# A crystal with a chosen minimum direct gap, picked from crystals of space group Pmm2

Target: a minimum direct gap of 0.964 eV, within 0.100 eV. Candidates: 11 crystals of space group Pmm2. Each is calculated in turn with G0W0@PBE in VASP 6.6.1. Structures were relaxed with PBE before these calculations.

The mean atomic mass is known for all candidates and is given here.

```
candidate    mean atomic mass (u)
BaPbAsBr                      125
Ga4SbAsP2                      67
Ga3InAs3P                      72
BaMgTi2O6                      35
SiGe                           50
Ti2PdPtSiGe                    83
LiZr2AlO6                      31
Ba2ScTaO6                      60
Hf2PdPtSiGe                   127
BC2N                           12
YScIn2N4                       52
```

For crystals of space group Pmm2, earlier results indicate that the minimum direct gap is mostly smaller where the mean atomic mass is higher. The search uses this to decide which candidate to try.

Run 1 is Ga3InAs3P. Its minimum direct gap comes out as 0.835 eV.

Below the target. A lower mean atomic mass is needed, so Ga4SbAsP2 comes next, with 67 u. Its result is 0.938 eV.

This is the crystal searched for. The search ends.